Which of 12 films that contain zinc has an ionisation energy of 5.44 eV, within 0.06 eV? Calculations with HSE06 in VASP, one candidate at a time, can find out. The structures themselves come from an earlier relaxation with PBEsol. As a starting point, here is the band gap of each candidate from earlier calculations.

<table>
<tr><th>candidate</th><th>crystal structure</th><th>film</th><th>band gap (eV)</th></tr>
<tr><td>Zn2TeSe(11-20)</td><td>P3m1</td><td>4.1 Å</td><td>3.655</td></tr>
<tr><td>Zn2SeS(100)</td><td>Pmn2_1</td><td>7.8 Å</td><td>3.597</td></tr>
<tr><td>ZnSnAs2(110)</td><td>I-42d</td><td>8.3 Å</td><td>1.020</td></tr>
<tr><td>Mg5ZnO6(010)</td><td>Cmmm</td><td>19.0 Å</td><td>3.949</td></tr>
<tr><td>ZnCdSe2(010)</td><td>Cm</td><td>10.3 Å</td><td>2.618</td></tr>
<tr><td>ZnSiCS(11-20)</td><td>R3m</td><td>9.9 Å</td><td>1.898</td></tr>
<tr><td>MgZnSe2(10-10)</td><td>P6_3mc</td><td>10.6 Å</td><td>2.498</td></tr>
<tr><td>LaZnSbO(100)</td><td>–</td><td>8 Å, Sb at the surface</td><td>1.226</td></tr>
<tr><td>Zn5TeSeS3(100)</td><td>Imm2</td><td>3.9 Å</td><td>2.775</td></tr>
<tr><td>ZnBeS2(11-20)</td><td>R3m</td><td>9.0 Å</td><td>3.700</td></tr>
<tr><td>Mg3ZnO4(010)</td><td>C2/m</td><td>6.0 Å</td><td>3.000</td></tr>
<tr><td>ZnCdHgSe3(11-20)</td><td>P3m1</td><td>8.4 Å</td><td>2.051</td></tr>
</table>

Previous results offer a hint for films that contain zinc: where the band gap is larger, the ionisation energy is mostly higher too. A calculation for Zn2SeS(100) opens the search and yields 6.67 eV. Since the value is above the target, MgZnSe2(10-10) follows, its band gap of 2.498 eV being smaller. It returns 6.68 eV. That result for MgZnSe2(10-10) does not fit the rule of thumb, showing that more than band gap is at play. More candidates remain to be tried. Since the value is above the target, LaZnSbO(100) follows, its band gap of 1.226 eV being smaller. It returns 3.30 eV. A straight line through the last two results puts the target at a band gap of about 2.031 eV. Of the candidates left, ZnCdHgSe3(11-20) comes nearest (2.051 eV), and it gives 6.15 eV. Going by a straight line through the last two results, the target should sit at a band gap of about 1.845 eV. Next comes ZnSiCS(11-20) (1.898 eV), giving 5.48 eV. That matches the target of 5.44 eV, so this crystal is the one sought.